This search looks for the biaxial strain in the (0001) plane that gives Si2C3 (R3m) a volume per atom of 9.951 Å³ ± 0.010 Å³. The runs are made with PBEsol in the unnamed code. Runs are possible only at 0, +0.5, +1 and +1.5 %.

A first calculation at 0 % yields 9.690 Å³. So far the value is too low. It is known that stretching a crystal usually gives it more volume. This points to +1 % as the next setting. The result is 9.863 Å³.

A straight line through the last two runs reaches the target near +1.51 %. The nearest available setting is +1.5 %, which gives 9.950 Å³. This meets the target of 9.951 Å³. The search took three runs.